Here we look for a share of S replaced by Te that brings the volume per atom of MoS2 (R3m) to 18.3 Å³. The tolerance is 0.4 Å³. The runs use r2SCAN+rVV10 in VASP. The calculations can be done at 0, 12.5, 62.5, 75 and 100 %. No other settings are available.

First run: at 62.5 %, we get 23.5 Å³. Too high. We do not yet know which way the setting should move. A second run at 100 % gives 25.9 Å³. We moved away from the target, so we go the other way. At 12.5 % we get 19.2 Å³. A straight line through the last two runs reaches the target at about 1 %. The nearest available setting is 0 %. It gives 18.0 Å³. That falls within the tolerance. We are done after four runs.